We want the biaxial strain in the (0001) plane that brings the maximum zone-centre phonon frequency without LO shift of ZnCdO2 (P3m1) to 494 cm⁻¹, to within 2 cm⁻¹. Calculations with PBE in VASP 6.6.1 are used to find it. The workflow can run calculations only at 0, +1.5, +3 and +4.5 %.

A first run at +3 % yields 484 cm⁻¹.

The result lies below the target. A second run at +4.5 % is needed to find the direction, and it gives 473 cm⁻¹.

The linear estimate from the last two runs is about +1.6 %, so the next run is at +1.5 %, the nearest available setting. It gives 495 cm⁻¹.

This meets the target within the tolerance, and the search is complete after three runs.